Which strain along [111] under uniaxial stress gives TiCo3 (Cu3Au type) a maximum atomic spin moment of 0.99 μB, within 0.01 μB? Runs with PBEsol in the unnamed plane-wave code are carried out until this is settled. Each run must use one of the following settings: 0, +0.8, +1.6 and +2.4 %.

We begin at 0 % and obtain 0.90 μB. An extreme setting was tried first. Its result falls short of the target, which leaves settings on one side only. Next: +1.6 %, with 1.02 μB.

Between 0 % and +1.6 % the value passes the target. The setting +0.8 % in this interval is tried next and yields 0.99 μB. This agrees with the target of 0.99 μB within the tolerance, which concludes the search after three runs.